We ask at which thickness of a film with (110) faces the band gap of CdTe (zinc blende) reaches 1.32 eV, within 0.03 eV, and answer this with revPBE calculations in Quantum ESPRESSO. The crystal structures entering these calculations had been relaxed with PBE in a prior step. No settings other than 4.7, 7, 9.3 and 11.7 Å were considered in the runs.

The first run, at 7 Å, gives 1.52 eV. The value lies above the target. Since one run alone cannot show the direction, we try 9.3 Å next and obtain 1.44 eV. That moved toward the target without reaching it. Continuing in the same direction to 11.7 Å gives 1.31 eV. That result is close enough to the target, so no further runs are needed. In total the search took three runs.

The table below lists every run described above, in the order in which it was carried out.

```
thickness (Å)  band gap (eV)
7                       1.52
9.3                     1.44
11.7                    1.31
```